Crystals with the Heusler structure: crystal with a given density

We seek, among 14 crystals with the Heusler structure, one whose density is 12.2 g/cm³ within 0.3 g/cm³, calculating the density of one candidate at a time with r2SCAN in VASP 6.6.1. The mean atomic mass of each candidate is already known:

| candidate | mean atomic mass (u) |
|---|---|
| AlRu2W | 103.2 |
| Ca2AuN | 72.8 |
| HfAlCu2 | 83.1 |
| Ca2AuSb | 99.7 |
| TiTaRu2 | 107.7 |
| NbCo2Pt | 101.5 |
| Ca2AuP | 77.0 |
| Ca2AuAs | 88.0 |
| CuRh2Sn | 97.0 |
| Ca2AuBi | 121.5 |
| Li2CdSb | 62.0 |
| BePt2Si | 106.8 |
| LiAg2Ge | 73.8 |
| TiZnNi2 | 57.7 |

For crystals with the Heusler structure, earlier results indicate that mean atomic mass and density mostly rise together: a higher mean atomic mass usually means a higher density. The next candidate is picked on this basis.

For BePt2Si, the first candidate, the density is 13.8 g/cm³. Too high. Next candidate, lower in mean atomic mass: CuRh2Sn (97.0 u), with 11.0 g/cm³. A straight line through the last two results puts the target at a mean atomic mass of about 101.2 u. Nearest among those left: NbCo2Pt (101.5 u), which gives 12.1 g/cm³. This meets the target of 12.2 g/cm³, so the search ends with this crystal.